ZnS (P6_3mc): adjusting strain along [0001] under uniaxial stress to obtain a required density

The density of ZnS (P6_3mc) is to be brought to 3.951 g/cm³, within 0.005 g/cm³, by adjusting the strain along [0001] under uniaxial stress. All runs use PBE in GPAW 26.7.0. Only the settings 0, +1.5, +3 and +4.5 % are accessible to the calculations.

The run at 0 % returns 4.019 g/cm³.

At this stage the result is too high. It is known that stretching a crystal usually lowers its density. The search therefore moves to +3 %, where the value is 3.953 g/cm³.

The value is sufficiently close to the target of 3.951 g/cm³, and the search is complete after two runs.